### Finding the biaxial strain in the (001) plane that gives Ti5NbC2N2 (C2) the wanted strain normal to the plane

Goal: find the biaxial strain in the (001) plane at which the strain normal to the plane of Ti5NbC2N2 (C2) reaches 1.366 %, within 0.100 %. Calculations with r2SCAN in VASP answer this. The settings open to us are limited to -2, -1, +1 and +2 %.

First run at +2 % gives −1.241 %. Next run: −1 %, chosen because the value is too low and a crystal that is stretched in a plane usually gets thinner across it. It gives 0.653 %. Drawing a straight line through the last two results puts the target near −2.1 %. Next run at −2 %, the nearest available, gives 1.338 %. This is within the tolerance, so the search ends.